This search looked for a crystal among 9 crystals that contain aluminium whose bulk modulus was 86 GPa to within 1 GPa. Each candidate was calculated separately with PBE+D3(BJ) in SIESTA 5.4.2. For each candidate, formation energy was available from earlier calculations and is shown here.

| candidate | structure | formation energy (eV/atom) |
|---|---|---|
| Al2AsP | R3m | -0.5031 |
| AlP | zinc blende | -0.5778 |
| AlInBiAs | R3m | -0.0600 |
| Al4SbAs3 | P-43m | -0.3282 |
| AlGa2In2Sb5 | Imm2 | -0.0756 |
| Al2SbAs | P3m1 | -0.2223 |
| AlGa3In2Sb6 | P3m1 | -0.0707 |
| Al2CuAgSe4 | I-4 | -0.5253 |
| Al4Sb3As | P-43m | -0.1593 |

The choice was guided by earlier results for crystals that contain aluminium: in most of them, a higher formation energy came with a lower bulk modulus.

Starting with Al2SbAs, the result was 62 GPa. Being too low, the value called for a crystal with a lower formation energy. AlP, at -0.5778 eV/atom, was chosen and gave 86 GPa. With a result within the tolerance around the target of 86 GPa, this crystal was taken as the match after two runs.